Task: find which of 8 crystals that contain copper has a bulk modulus of 140.89 GPa, within 2.00 GPa. The bulk modulus is calculated for one candidate at a time with SevenNet-0 in SevenNet 0.13.0. The following volumes per atom come from earlier calculations on the candidates.

| candidate | structure | volume per atom (Å³) |
|---|---|---|
| ScAlCu2O4 | P2/m | 11.630 |
| In2CuAg4Pd | Pmm2 | 17.720 |
| AlCuSeS | Cc | 20.363 |
| NiCuRu | P3m1 | 12.315 |
| Nd2CuS4 | I4/mmm | 21.277 |
| AlCuAg | half-Heusler | 17.464 |
| InNiCuPd | Pmmm | 14.562 |
| InNiCuSb | Pm | 17.558 |

Among crystals that contain copper, earlier results show that a larger volume per atom mostly goes with a lower bulk modulus. This guides the choice of candidates.

Run 1: AlCuAg, giving 95.38 GPa. To raise the result, NiCuRu is tried, with a smaller volume per atom of 12.315 Å³. It gives 162.74 GPa. The last two results give a linear estimate of about 13.985 Å³ for the volume per atom, so InNiCuPd, at 14.562 Å³, is next. It gives 139.70 GPa. This crystal is the one sought, and the search ends.